We search for the thickness of a hydrogen-capped film with (11-20) faces at which the minimum direct gap of GeSiC2 (R3m) equals 2.04 eV within 0.04 eV, using PBEsol in Quantum ESPRESSO 7.5. Runs can only be done at 4.7, 6.3, 7.9 and 9.5 Å. Nothing in between is available.

The first run, at 7.9 Å, gives 2.21 eV. This is too high, and a single run does not show which way to go. A second run at 9.5 Å gives 2.05 eV. This lies within the tolerance, and the search ends.